**The density of Ga2In4Sb3P3 (Cm) as a function of share of Sb replaced by As**

This exercise finds the share of Sb replaced by As giving Ga2In4Sb3P3 (Cm) a density of 4.95 g/cm³, within 0.01 g/cm³. All runs are MACE-MPA-0 calculations in MACE. Only the settings 0, 33.3, 66.7 and 100 % are available for runs.

A first run at 33.3 % returns 5.01 g/cm³. The result exceeds the target. A second run at 66.7 % is needed to see the trend, and it yields 4.95 g/cm³. The value is close enough to the target, so the search ends after two runs.